Among 12 crystals that contain gallium, we look for one with a band gap of 0.63 eV, to within 0.10 eV. Candidates are calculated one after another with r2SCAN in the unnamed plane-wave code.

Each candidate comes with its mean atomic mass, which is already known:

| candidate | mean atomic mass (u) |
|---|---|
| Ga2GeS (I-42d) | 61 |
| Ga2InAs3 (P6_3mc) | 80 |
| GaCuSe2 (I-42d) | 73 |
| GaAg2BSeS3 (P1) | 59 |
| AlGa2As2P (Pm) | 58 |
| Y2ScGa2InN6 (Cm) | 47 |
| Ga2S3 (I4_1md) | 47 |
| GaPt3 (I4/mcm) | 164 |
| Ga3In2N5 (R-3m) | 51 |
| HfZn2Ga (P4/mmm) | 95 |
| Sc3AlGa2N6 (Cm) | 32 |
| GaInB2Sb4 (Cm) | 87 |

For crystals that contain gallium, earlier results link mean atomic mass and band gap: where the mean atomic mass is higher, the band gap is mostly smaller. This trend guides the choice.

1. For the first candidate, GaPt3, the result is 0.00 eV.
2. Too low, so we move to a lower mean atomic mass. For HfZn2Ga, with 95 u, the result is 0.00 eV.
3. The value falls short of the target. A crystal with a lower mean atomic mass is next, GaCuSe2 with 73 u, and it gives 0.57 eV.

This crystal is the one sought, and the search ends.